For Al8In2Sb5P5 (Cm), which share of Sb replaced by As brings the formation energy to −0.5709 eV/atom, within 0.0100 eV/atom? We calculate it with r2SCAN, using GPAW 26.7.0. The settings we can actually compute are 0, 20, 60, 80 and 100 %, and no others.

Run one, at 100 %: −0.6206 eV/atom.

The first run used a setting at the end of the range. Its result was too low. Only settings on one side remain. The next run uses 80 %. It gives −0.5719 eV/atom. That is inside the tolerance. No further runs are needed.